From a set of 13 crystals that contain silicon, a crystal with an estimated Vickers hardness of 9.4 GPa, allowing a deviation of 0.5 GPa, is to be found. Each candidate is calculated individually in the unnamed code at the PBE level.

Below, each candidate is listed with its formation energy from earlier calculations.

```
candidate           formation energy (eV/atom)
Si3Ge4Sn (P-43m)                        0.0665
Si5Ge (C2/m)                            0.0077
SiGe (Imm2)                             0.0170
Si7Ge5 (P3m1)                           0.0371
SiC (R3m)                              -0.2708
Si3N4 (P6_3/m)                         -1.0604
Si4GeSn (P3m1)                          0.1097
Si5Sn (P3m1)                            0.1109
SiGe3Sn3C (R3m)                         0.3484
Si3Ge2SnN8 (Pm)                        -0.3875
SiGe2Sn (Cm)                            0.0665
SiGe5N8 (I-4)                          -0.1057
SiGe (zinc blende)                      0.0249
```

For crystals that contain silicon, it is known from earlier results that a higher formation energy is mostly accompanied by a lower estimated Vickers hardness. This trend is used to select the next candidate.

The first candidate is SiGe (zinc blende), for which an estimated Vickers hardness of 8.5 GPa is obtained.

This result is below the target, so a crystal with a lower formation energy is taken next: Si5Ge, whose formation energy is 0.0077 eV/atom. It gives 9.1 GPa.

The target is thereby met within the tolerance, and this crystal is taken as the one looked for.